**Which number of layers gives PtS2 (CdI2 type) the wanted minimum direct gap**

Here I determine the number of layers at which PtS2 (CdI2 type) reaches a minimum direct gap of 1.00 eV, within 0.04 eV, by calculation with PBE+D3(BJ) in VASP 6.6.1. The settings available to me are 1, 2, 3 and 4 layers, and nothing in between.

My first calculation is at 3 layers, and the result is 1.11 eV. Since the result is too high and a single run shows no direction, I add a run at 1 layer. It yields 1.93 eV. Wrong direction. I switch to the other side, at 4 layers, and find 1.00 eV. I am now within the tolerance of the target and stop after three runs.